# Finding a target density among crystals of three elements

The aim was to find which of 10 crystals of three elements had a density of 9.56 g/cm³, within 0.30 g/cm³. The density was calculated for one candidate at a time with PET-OMat-S in UPET 0.3.1.

Each candidate's mean atomic mass was known beforehand, as listed here.

```
candidate  structure  mean atomic mass (u)
Sc5In2N7       I-4m2                  39.5
MgGeP2         I-42d                  39.7
MgSc2C2        P-3m1                  27.6
MgMnO3           R-3                  25.4
Al2GaAs3       P-3m1                  58.1
TiSi5N8          I-4                  21.5
CoCuAg2        P-6m2                  84.6
VSnO4           Pnc2                  38.9
In2Ag3Au3      P-6m2                 143.0
CoCuRu2        P-6m2                  81.2
```

The choice of the next candidate was guided by earlier results for crystals of three elements: in these, a higher mean atomic mass was mostly found together with a higher density. The first candidate was Al2GaAs3, with a density of 5.07 g/cm³. Being too low, this pointed to a crystal with a higher mean atomic mass. The choice was CoCuAg2, with 84.6 u, and it gave 9.54 g/cm³. With this, the crystal matching 9.56 g/cm³ had been found, after two runs.